Target: mean nearest-neighbour distance of AlRu (CsCl type) equal to 2.61 Å ± 0.01 Å, varying the shear strain between [001] and [110]. Method: LAK, run in VASP 6.6.1. Calculations are available only at the following settings: 0, +1.5, +3 and +4.5 %.

Starting at +4.5 %, the result is 2.55 Å. With +3 %, the next run gives 2.57 Å. This setting was chosen because the first run, made at the outermost available setting, gave a value below the target, which leaves settings on one side only. From the last two runs a linear estimate gives about 0.0 %, so the next run is at 0 %, the nearest setting to it. It returns 2.61 Å. The deviation from 2.61 Å is within the tolerance. The search is complete after three runs.